# Finding a crystal with a chosen ionisation energy among films that contain selenium

We have 9 films that contain selenium and want the one whose ionisation energy is 5.87 eV, give or take 0.04 eV. Each candidate is calculated separately with PBE in the unnamed code. Previous calculations have already provided the mean nearest-neighbour distance of all candidates, as shown here:

```
candidate,crystal structure,film,mean nearest-neighbour distance (Å)
HfSe2(001),P2_1/c,13.2 Å,2.61
KSbSe2(001),P2/c,12.5 Å,2.76
Pb2SeS(110),P4mm,15.3 Å,2.85
MgZn3Se2S2(11-20),P3m1,6.0 Å,2.37
BiSbSe3(100),Pnma,5.8 Å,2.71
Zn4Te2SeS(010),Cm,4.2 Å,2.39
SnPb4Te2Se3(11-20),R3m,4.5 Å,2.89
Zn3Cd3TeSe3S2(10-10),P31m,12.6 Å,2.45
PbSeO3(001),P2_1/m,12.8 Å,1.89
```

A rule of thumb from earlier work on films that contain selenium: where the mean nearest-neighbour distance is larger, the ionisation energy is mostly lower. This guides the choice here. Starting with Pb2SeS(110), the result is 4.50 eV. Too low. A smaller mean nearest-neighbour distance should help, so PbSeO3(001) is next, with a mean nearest-neighbour distance of 1.89 Å, and it gives 5.86 eV. So this crystal is the one, found after two runs.